**Search over share of Sr replaced by Pb for a target density of SrAlGeH (P3m1)**

The target was a density of 4.32 g/cm³, within 0.20 g/cm³, for SrAlGeH (P3m1), to be reached by choosing the share of Sr replaced by Pb. The calculations were done with r2SCAN in the unnamed code. No runs were possible at settings other than 0, 33.3, 66.7 and 100 %.

The starting point was 33.3 %, where the value came out as 4.84 g/cm³. The value exceeded the target, and one run alone gave no direction. A run at 0 % followed and gave 4.02 g/cm³. The search ended without a match. Settings 0 % and 33.3 % are neighbours, and their results bracketed 4.32 g/cm³, yet both fell outside the tolerance. 0 % came closest at 4.02 g/cm³, and linear interpolation placed the target near 12 %.